The exercise asked at which share of N replaced by O the lattice parameter a of TiN (rock salt) reached 4.185 Å, within 0.001 Å. Calculations with GFN1-xTB in tblite 0.8.0 were used to answer it. The available settings were 0, 6.25, 12.5 and 25 %, and no calculations were made between or beyond them.

A first run was made at 12.5 %. It gave 4.199 Å. As the first value was too high and its trend unknown, a second run was made at 0 %, which gave 4.185 Å. This was within the tolerance of the target, and the search ended after two runs.